Which of the crystals of the CsCl type has the elastic constant C12 I want?

I had 12 crystals of the CsCl type and wanted one with an elastic constant C12 of 38.0 GPa, give or take 6.0 GPa. Using PBE in the unnamed code, I calculated the elastic constant C12 for one candidate after another.

The table below lists the mean nearest-neighbour distance for every candidate, taken from earlier calculations.

\begin{tabular}{lr}
\hline
candidate & mean nearest-neighbour distance (Å) \\
\hline
YZn & 3.10 \\
YHg & 3.23 \\
AlRu & 2.60 \\
MgAg & 2.89 \\
InPb & 3.39 \\
CoSi & 2.41 \\
YRh & 2.97 \\
AlIr & 2.61 \\
LaZn & 3.26 \\
TiRu & 2.67 \\
MoSb & 2.88 \\
SrHg & 3.47 \\
\hline
\end{tabular}

In earlier results for crystals of the CsCl type, a larger mean nearest-neighbour distance is mostly paired with a lower elastic constant C12. I used that pattern to decide which candidate to try.

The search opens with YZn, whose elastic constant C12 turns out to be 45.5 GPa. The value is too high, so the next candidate has a larger mean nearest-neighbour distance: LaZn, at 3.26 Å, giving 36.2 GPa. That value is what I was looking for, so the search ends with this crystal.